We search for the pressure that brings the lattice parameter c of AlBN2 (P-6m2) to 5.989 Å ± 0.060 Å, using PET-MAD-S 1.6+D3(BJ) in UPET 0.3.1. No settings other than 0, 2, 4 and 8 GPa can be run.

Starting from 0 GPa gives 7.201 Å.

The search moves to 2 GPa, because the value is too high and pressure usually shortens the lattice parameters. The result there is 6.740 Å.

A straight line through the two latest results crosses the target at roughly 5.3 GPa. With 4 GPa as the nearest available setting, the run gives 6.440 Å.

A straight line through the last two results puts the target near 7.0 GPa. We run the nearest available setting, 8 GPa, and get 5.989 Å.

That matches the target of 5.989 Å within the tolerance, and the search stops here.